Which of these 10 antimony-doped crystals has a maximum gap near the Fermi level of 0.6 eV, give or take 0.1 eV? We work through them one by one with PBE runs in CP2K 2026.2.

Earlier calculations give the change in volume per atom for all candidates, collected in this table.

| candidate | crystal structure | defect | change in volume (%) |
|---|---|---|---|
| Ge2SnTe2Se | P3m1 | Sb-doped, cell of 24 atoms | −1.09 |
| PbS | rock salt | Sb-doped, cell of 32 atoms | 0.10 |
| Pb6Te5Se | C2/m | Sb-doped, cell of 24 atoms | −0.83 |
| Ba2MgWO6 | Fm-3m | Sb-doped, cell of 40 atoms | 3.85 |
| HgZnTe2 | R3m | Sb-doped, cell of 28 atoms | 3.45 |
| SiGe | zinc blende | Sb-doped, cell of 32 atoms | 1.41 |
| SiGeO4 | Cmmm | Sb-doped, +1% biaxial strain in the (001) plane, cell of 24 atoms | 5.16 |
| CdF2 | fluorite | Sb-doped, cell of 24 atoms | 3.47 |
| Ge3TeSeS | Cm | Sb-doped, cell of 24 atoms | 0.43 |
| HgCdSe2 | P-4m2 | Sb-doped, +0.5% biaxial strain in the (001) plane, cell of 32 atoms | 1.26 |

In earlier results for antimony-doped crystals, those with a larger change in volume per atom mostly showed a larger maximum gap near the Fermi level. So we lean on the change in volume per atom when choosing.

The first run is Sb-doped Pb6Te5Se, giving 0.4 eV.

Below target. Next is Sb-doped PbS, with a larger change in volume per atom (0.10 %). Result: 0.5 eV.

This is the crystal we were looking for, found after two runs.